Which of these 11 crystals that contain tin has a Young's modulus of 263 GPa, within 7 GPa? I calculate the Young's modulus one candidate at a time, with PET-OMAD-S in UPET.

Earlier calculations give the formation energy of each candidate:

<table>
<tr><th>candidate</th><th>structure</th><th>formation energy (eV/atom)</th></tr>
<tr><td>Ge3SnSe4</td><td>C2/m</td><td>-0.28</td></tr>
<tr><td>Zn2SiSnN4</td><td>Pc</td><td>-0.46</td></tr>
<tr><td>SiSnC2</td><td>P3m1</td><td>0.41</td></tr>
<tr><td>Zn2SiSnSb4</td><td>I-4</td><td>0.02</td></tr>
<tr><td>ZnCuAgSnTe4</td><td>Ama2</td><td>-0.13</td></tr>
<tr><td>Si5GeSn2</td><td>Pmm2</td><td>0.09</td></tr>
<tr><td>MgSn2Br6</td><td>P-31m</td><td>-1.07</td></tr>
<tr><td>SnPb3</td><td>Cu3Au type</td><td>0.00</td></tr>
<tr><td>Cd3Pt3Sn2</td><td>Pm</td><td>-0.29</td></tr>
<tr><td>CsSnI2Br</td><td>P4/mmm</td><td>-1.16</td></tr>
<tr><td>SnPb4Te5</td><td>I4/mmm</td><td>-0.36</td></tr>
</table>

For crystals that contain tin, I know from earlier results that the Young's modulus is mostly higher when the formation energy is higher. I pick candidates accordingly.

Zn2SiSnSb4 comes first. It gives 65 GPa. That is below the target. Next is SiSnC2, with a higher formation energy of 0.41 eV/atom. Result: 266 GPa. That matches 263 GPa, so the search ends here.